**What pressure gives CaZrO3 (cubic perovskite) the density we want?**

At which pressure does the density of CaZrO3 (cubic perovskite) reach 4.52 g/cm³, give or take 0.01 g/cm³? Calculations with LDA in GPAW can answer that. The choice is limited to the settings that can actually be calculated, namely 0, 1.5, 3 and 4.5 GPa.

A first calculation at 4.5 GPa yields 4.59 g/cm³. The value so far is too high. Since pressure raises the density, the next setting to try is 3 GPa, which gives 4.56 g/cm³.

On a straight line through the last two points, the target sits at about 1.0 GPa. The closest setting available is 1.5 GPa, with a result of 4.52 g/cm³. That is close enough, and the search ends.